Which of 13 bismuth-doped crystals gives a change in volume per atom of 2.49 %? We accept results within 0.08 %. Calculations use MACE-MPA-0 in MACE, one candidate at a time.

The distance to the site's neighbours of every candidate is already known from earlier calculations. Here they are.

```
candidate,crystal structure,defect,mean distance to neighbours (Å)
MgTe,Imm2,"Bi-doped, +0.5% biaxial strain in the (110) plane, cell of 32 atoms",2.795
WSi2,P6_222,"Bi-doped, cell of 27 atoms",2.745
K5Te3,I4/m,"Bi-doped, cell of 32 atoms",3.808
SiGe3,P-4m2,"Bi-doped, cell of 32 atoms",2.692
BeS,zinc blende,"Bi-doped, cell of 54 atoms",2.371
Cu2HgSnTe4,I-42m,"Bi-doped, cell of 32 atoms",3.016
SnSe2,I4_1/amd,"Bi-doped, cell of 24 atoms",2.941
Si3Ge2,R-3m,"Bi-doped, cell of 30 atoms",2.676
TiTaO4,Cmmm,"Bi-doped, −1% biaxial strain in the (100) plane, cell of 24 atoms",2.272
Ba2TiSnO6,Fm-3m,"Bi-doped, cell of 40 atoms",2.219
GeSn3O8,Immm,"Bi-doped, cell of 24 atoms",2.192
ZnCdTe2,P3m1,"Bi-doped, cell of 36 atoms",3.047
Sc2S3,Fddd,"Bi-doped, cell of 40 atoms",2.953
```

Earlier results for bismuth-doped crystals show a trend. Those with a larger distance to the site's neighbours mostly have a smaller change in volume per atom. We use this to guide the choice.

We start with Bi-doped MgTe. The result is 0.98 %.

Since the value is too low, we look for a smaller distance to the site's neighbours. Bi-doped Ba2TiSnO6 has 2.219 Å. It gives 2.73 %.

Drawing a straight line through the last two results gives a distance to the site's neighbours of about 2.298 Å. We pick Bi-doped TiTaO4, whose distance to the site's neighbours of 2.272 Å is closest. It gives 2.47 %.

The result is close enough to the target. So this crystal is the one we wanted.